Target: a mean nearest-neighbour distance of 2.584 Å for TiAlW (P-6m2), within 0.002 Å, reached by adjusting the pressure. Method: PBEsol, in the unnamed code. Within this protocol, a run can be made at each of 0, 2.5, 5 and 7.5 GPa, and at no setting outside this list.

At 0 GPa, the starting point, the calculation gives 2.618 Å. Because pressure usually brings the atoms closer together, a result that is too high tells us which side to search next. The protocol takes 2.5 GPa and obtains 2.606 Å. From the last two results a linear estimate of 7.1 GPa follows. The nearest available setting to this is 7.5 GPa, which gives 2.583 Å. The deviation from the target is now within the tolerance. The search therefore ends after three runs.

For reference, every run from the steps above is collected here in the order it was made.

```
pressure (GPa)	mean nearest-neighbour distance (Å)
0	2.618
2.5	2.606
7.5	2.583
```